This report covers a search among 8 crystals of space group Im-3m for a density of 8.54 g/cm³ within 0.20 g/cm³. Each candidate is calculated separately with PBE in the unnamed plane-wave code.

The table below gives the mean atomic mass of every candidate, known in advance.

```
candidate  mean atomic mass (u)
Li5Au3                    78.20
Mg4Sn                     43.19
PtSb4                    136.42
KIr3                     153.94
TaAl4                     57.78
Si3S                      29.08
TiH4                      10.38
K4BeCl3                   33.97
```

Guiding rule, from earlier results for crystals of space group Im-3m: the mean atomic mass and the density mostly rise together, so a higher mean atomic mass points to a higher density.

Si3S is calculated first and gives 3.00 g/cm³. Since the result is below target, Li5Au3 is chosen for its higher mean atomic mass of 78.20 u. It gives 8.45 g/cm³. This crystal meets the target, and no further candidates need to be checked.